# Finding the biaxial strain in the (001) plane that gives Pt2Si (I4/mmm) a target density

The search looks for the biaxial strain in the (001) plane that brings the density of Pt2Si (I4/mmm) to 14.738 g/cm³ within 0.010 g/cm³, using MACE-MPA-0 calculations in MACE. Calculations can be run at -1, -0.5, +0.5 and +1 % and at no other settings.

A first run at +0.5 % yields 14.773 g/cm³.
It is known that stretching a crystal usually lowers its density. As the value so far is too high, +1 % is chosen next and yields 14.709 g/cm³.
The search ends without a match: the results for +0.5 % and +1 %, adjacent settings, lie on either side of 14.738 g/cm³, yet both miss the tolerance. +1 % comes closest, giving 14.709 g/cm³. Interpolating linearly between them gives about +0.77 %.